Goal: find the strain along [0001] under uniaxial stress at which Sc3InO6 (R3) has a minimum direct gap of 3.65 eV within 0.01 eV, using PBE calculations in VASP 6.6.1. Runs are possible only at -3.6, -2.4, -1.2 and 0 %.

First run: 0 %, giving 3.83 eV. Too high: that was the outcome of the first run, made at the end of the available range. With the search now confined to one side, −1.2 % is tried next and gives 3.81 eV. Right direction, but short of the target. Going on to −3.6 % gives 3.65 eV. The target of 3.65 eV is met within the tolerance, and the search is complete after three runs.